Search over strain along [0001] under uniaxial stress for a target uniaxial stress in AlGa3Sb4 (R3m)

The task was to find the strain along [0001] under uniaxial stress at which the uniaxial stress of AlGa3Sb4 (R3m) reached −1.6 GPa, within 0.2 GPa. This was determined with r2SCAN+D3(BJ) calculations in VASP. The available runs covered -2, -1, +1 and +2 %, and nothing in between or beyond.

A first calculation at −2 % returned −2.1 GPa.

It was known that more stretching needs more tensile stress. As the current value was too low, the search moved to −1 %, which gave −1.0 GPa. Although −1.6 GPa fell between the results for −2 % and −1 %, neither was within the tolerance, and these two settings were adjacent. The closest run was −2 %, which gave −2.1 GPa. By linear interpolation, the target corresponded to about −1.5 %.